## Biaxial strain in its plane as a handle on the film height of GaS (single layer)

The goal is to find the biaxial strain in its plane at which the film height for GaS (single layer) comes to 4.536 Å, within 0.006 Å. I ran r2SCAN+D4 calculations in VASP at several settings. Only -1.2, 0, +1.2 and +2.4 % are available as settings for the runs, so intermediate values can't be checked directly.

The first setting tried is 0 %, which gives 4.577 Å. The value is above the target, but a single run doesn't show the direction. A second run at -1.2 % gives 4.614 Å. The linear estimate from the last two runs is about +1.3 %. I used the nearest available setting, +1.2 %, and got 4.534 Å. The search ends at +1.2 %, with 4.534 Å against 4.536 Å, after three runs in total.

Here is the complete set of runs in the order they were made:

```
strain (%)  height (Å)
0                4.577
-1.2             4.614
1.2              4.534
```